Crystals of space group R3 screened for a target elastic constant C33

Which of 10 crystals of space group R3 has an elastic constant C33 of 112 GPa, to within 5 GPa? Candidates are calculated one after another with MACE-MPA-0 in MACE 0.3.16.

Previous calculations give the following values of the volume per atom for the candidates.

| candidate | volume per atom (Å³) |
|---|---|
| Ti2AlGaO6 | 10.13 |
| TiAl2GaO6 | 9.54 |
| Sc2FeBiO6 | 12.79 |
| TiMn3O6 | 11.05 |
| Pd3PtSi4 | 14.35 |
| MgSc2HfO6 | 11.87 |
| Mg2TiSnO6 | 11.21 |
| LaRuBi2O6 | 15.36 |
| Al2In2S3O3 | 14.62 |
| LiTa2AgSe6 | 22.88 |

In earlier results for crystals of space group R3, those with a larger volume per atom have, for the most part, a lower elastic constant C33. The selection of candidates takes this into account.

1. Calculated first, MgSc2HfO6 gives an elastic constant C33 of 227 GPa.
2. Too high, so LaRuBi2O6 is tried next, with a larger volume per atom of 15.36 Å³. Its result is 109 GPa.

This crystal therefore meets the target of 112 GPa within the tolerance and is the one sought.